Question: which of 16 films that contain tungsten has a surface energy of 1.939 J/m², within 0.090 J/m²? The surface energy is calculated with r2SCAN in the unnamed plane-wave code, one candidate at a time. Each candidate's mean nearest-neighbour distance, taken from earlier calculations:

\begin{tabular}{lrrr}
\hline
candidate & crystal structure & film & mean nearest-neighbour distance (Å) \\
\hline
W2MoSi4Ge2(100) & Fmm2 & 9.2 Å & 2.537 \\
Nb2W(001) & I4/mmm & 14.6 Å & 2.759 \\
Ir3W(10-10) & P6\_3/mmc & 4.8 Å & 2.629 \\
WMoN2(10-10) & P-3m1 & 7.3 Å & 2.094 \\
In2WO6(001) & P4\_2/mnm & 4.8 Å & 1.960 \\
Al5W(10-10) & P6\_322 & 8.5 Å & 2.654 \\
TiWO4(100) & Pmma & 5.9 Å & 1.860 \\
W4Mo(0001) & R-3m & 13.6 Å & 2.638 \\
WO2(110) & P4\_2/mnm & 10.5 Å & 1.942 \\
Ti5Ru4W(101) & P4/mmm & 9.0 Å & 2.548 \\
Ta2NbW5(100) & I4/mmm & 11.3 Å & 2.732 \\
WSiGe(100) & I4mm & 6.5 Å & 2.575 \\
Nb5W2(100) & I4/mmm & 4.8 Å & 2.644 \\
TiWC2(11-20) & P-6m2 & 5.4 Å & 2.023 \\
W5Mo2(100) & Fmmm & 7.9 Å & 2.564 \\
HfWN2(11-20) & P-6m2 & 8.8 Å & 2.118 \\
\hline
\end{tabular}

Since a larger mean nearest-neighbour distance has mostly meant a higher surface energy for films that contain tungsten in earlier results, the next candidate is picked by its mean nearest-neighbour distance. The first candidate, TiWO4(100), gives 1.104 J/m². To go up, the next choice is WMoN2(10-10), whose mean nearest-neighbour distance of 2.094 Å is larger. It gives 2.174 J/m². A straight line through the last two results puts the target at a mean nearest-neighbour distance of about 2.043 Å. Of those left, TiWC2(11-20) comes nearest (2.023 Å) and gives 2.388 J/m². Against the rule of thumb, TiWC2(11-20) lands further from the target. The mean nearest-neighbour distance alone does not decide the result, and the search continues. To come down, the next choice is WO2(110), whose mean nearest-neighbour distance of 1.942 Å is smaller. It gives 1.964 J/m². The result meets the target of 1.939 J/m², which ends the search with this crystal.